The task is to determine the biaxial strain in the (0001) plane that brings the maximum zone-centre phonon frequency without LO shift of WMoSe4 (P-6m2) to 350.93 cm⁻¹ ± 0.40 cm⁻¹, by calculations with PBE+D3(BJ) in VASP. Runs can be performed at -1, 0, +1 and +2 % and at no other settings.

At +2 %, the starting point, the result is 342.76 cm⁻¹. A value too low at the extreme setting leaves settings on one side only. Of these, +1 % comes next. Its result is 345.83 cm⁻¹. A straight line through the last two runs reaches the target at about -0.7 %. The nearest available setting is -1 %, which gives 351.09 cm⁻¹. This meets the tolerance. The search is complete.